Screening crystals that contain scandium by maximum zone-centre phonon frequency without LO shift

Which of 13 crystals that contain scandium has a maximum zone-centre phonon frequency without LO shift of 666.51 cm⁻¹, within 30.00 cm⁻¹? We calculate the maximum zone-centre phonon frequency without LO shift for one candidate at a time, with PET-OMat-S in UPET.

The table below shows the bulk modulus for each candidate, taken from earlier calculations.

| candidate | structure | bulk modulus (GPa) |
|---|---|---|
| ScSb | rock salt | 63.86 |
| ScAl2Ga3N6 | Cm | 166.99 |
| Sc3InB | Pm-3m | 75.91 |
| CuScO2 | R-3m | 136.78 |
| ScMnCo | Imma | 134.16 |
| ScVAlAs | Pm | 97.03 |
| ScAlP2 | P3m1 | 67.11 |
| Sc5In2N7 | C2/m | 180.95 |
| Sc2HfN3 | P-3m1 | 214.59 |
| YSc2InN4 | Cmmm | 167.58 |
| ErScC4 | Pmmm | 171.41 |
| ScAl8Co4 | I4/mmm | 127.96 |
| ScVB2O6 | R-3 | 166.79 |

For crystals that contain scandium, earlier results link the two properties: when the bulk modulus is higher, the maximum zone-centre phonon frequency without LO shift is mostly higher. We choose candidates with this in mind. ScVB2O6 goes first. It gives 1175.01 cm⁻¹. Too high. ScAlP2 has a lower bulk modulus, 67.11 GPa. Its result is 377.14 cm⁻¹. Fit a straight line to the last two results. The target sits at a bulk modulus of about 103.26 GPa. ScVAlAs, with 97.03 GPa, is the best match left and yields 387.19 cm⁻¹. Too low. CuScO2 has a higher bulk modulus, 136.78 GPa. Its result is 670.10 cm⁻¹. This is within the tolerance of the target, and the search stops after four runs.